Films with (11-20) faces screened for a prescribed ionisation energy

From a set of 9 films with (11-20) faces, a crystal with an ionisation energy of 5.2 eV, allowing a deviation of 0.1 eV, is to be found. Each candidate is calculated individually in CP2K at the PBE+D3(BJ) level. The geometries are those obtained from an earlier relaxation with PBE. Below, each candidate is listed with its band gap from earlier calculations.

| candidate | crystal structure | film | band gap (eV) |
|---|---|---|---|
| Ga2AsN(11-20) | P3m1 | 7.3 Å | 0.6 |
| Al3As2P(11-20) | P3m1 | 4.0 Å | 2.1 |
| GaIn4P5(11-20) | R3m | 6.2 Å | 0.7 |
| GeSn4C3(11-20) | R3m | 7.5 Å | 0.4 |
| GaInAs2(11-20) | P3m1 | 6.3 Å | 0.9 |
| Al4GaAs5(11-20) | R3m | 6.1 Å | 0.3 |
| LiAlO2(11-20) | R-3m | 8.5 Å | 3.5 |
| In4CdAs4S(11-20) | R3m | 4.3 Å | 1.6 |
| Ga3SbAs2(11-20) | P3m1 | 4.2 Å | 1.3 |

Candidates are selected using a trend found in earlier results for films with (11-20) faces: those with a larger band gap mostly have a higher ionisation energy. For GeSn4C3(11-20), the first candidate, the calculated ionisation energy is 4.7 eV. The last result falls short of the target. A candidate with a larger band gap is therefore calculated: In4CdAs4S(11-20) (1.6 eV), which yields 5.2 eV. This crystal is therefore accepted as the one looked for, and the search is concluded.